### Finding a target electronic permittivity among crystals that contain silicon

Which of 14 crystals that contain silicon has an electronic permittivity of 2.3, within 0.2? We calculate the electronic permittivity with PBEsol in Quantum ESPRESSO, one candidate at a time. We know the minimum direct gap of each candidate from earlier calculations, and the table shows these values.

```
candidate  structure  minimum direct gap (eV)
Si2SnO6           C2                     3.51
SiGeN2O           Cc                     3.83
SiGe3O8         Immm                     2.28
Mg4SiPbO8      F-43m                     1.79
Si3SnC4        P-43m                     1.77
SnSiO4         P-6m2                     2.78
Sr2SiCN4        C2/m                     1.67
SiC7           P-43m                     2.74
SiO2            Fddd                     5.62
Si3GeO8         Cmmm                     3.87
Si3SnO8         C2/m                     3.32
SiC3           P-4m2                     1.64
Ag2SiF6        Fm-3m                     2.55
Li2SiN2       I4/mmm                     1.64
```

Earlier results for crystals that contain silicon show that those with a larger minimum direct gap mostly have a lower electronic permittivity, and this guides the choice of the next candidate.

Starting with SiC3, we find an electronic permittivity of 7.2. The result lies above the target. We therefore turn to SiO2, whose minimum direct gap of 5.62 eV is larger, and obtain 2.4. So the search ends here, with the crystal it looks for.